## Effect of biaxial strain in the (001) plane on the density of Al2In2CdHgO8 (Pm)

At what biaxial strain in the (001) plane does the density of Al2In2CdHgO8 (Pm) come to 6.956 g/cm³, within 0.010 g/cm³? Calculations with AM05 in SIESTA 5.4.2 answer this. The computed data cover only the settings -2.4, -1.6, -0.8 and 0 %.

Initially, at 0 %, the value is 6.830 g/cm³. With the current value too low, the search moves to -0.8 %, because stretching a crystal usually lowers its density. This setting gives 6.894 g/cm³. A linear estimate places the target at about -1.58 %. The run at the nearest setting, -1.6 %, yields 6.959 g/cm³. The result matches the target of 6.956 g/cm³ within the tolerance, so the search ends after three runs.